## Finding the share of Sb replaced by Te that gives Al3GaIn2Sb6 (Cm) a chosen lattice parameter a

This record follows a search for the share of Sb replaced by Te that brings the lattice parameter a of Al3GaIn2Sb6 (Cm) to 14.743 Å, within 0.004 Å. All runs used PET-MAD-S 1.6 in UPET. Keep in mind that runs exist for 0, 5.56, 8.33 and 16.67 % only.

Starting at 16.67 %, we obtain 14.830 Å. The first run was made at an extreme setting, and the result was above the target. Only one side of the range is left to try. With 8.33 % the value is 14.772 Å. From a linear estimate based on the last two runs, the target should lie at about 4.2 %. Running at 5.56 %, the closest available setting, gives 14.761 Å. A linear estimate from the last two runs puts the target near 1.0 %. We use the closest available setting, 0 %, and get 14.746 Å. That is close enough to the target of 14.743 Å, and the search ends after four runs.